This search targets a c-axis Drude plasma energy of 6.71 eV, within 0.01 eV, for NiAs (NiAs type). The variable is the pressure, and PBE calculations in VASP 6.6.1 supply each value. Runs are available at 0, 2.5, 5 and 10 GPa and at no other settings.

We begin at 0 GPa and obtain 6.45 eV. The initial run, at the extreme setting, undershoots. Since nothing lies further out, the search continues inward with 2.5 GPa, which returns 6.53 eV. The two most recent runs define a straight line that meets the target at about 8.1 GPa. The run at 10 GPa, the nearest available setting, gives 6.70 eV. With this result inside the tolerance, the search concludes.